This section searches for the strain along [001] under uniaxial stress that brings the uniaxial stress of W7Mo (P-4m2) to 3.68 GPa, within 0.80 GPa. All runs use PBE in VASP. Our runs are limited to the settings -1.6, -0.8, +0.8 and +1.6 %.

At -0.8 %, our first run yields -4.33 GPa. The current value is too low, and more stretching needs more tensile stress. The next setting is therefore +1.6 %. It returns 8.00 GPa. Drawing a straight line through the last two results, we place the target at about +0.76 %. At +0.8 %, the nearest setting we can use, the result is 4.11 GPa. The result falls within the tolerance, so no further run is needed.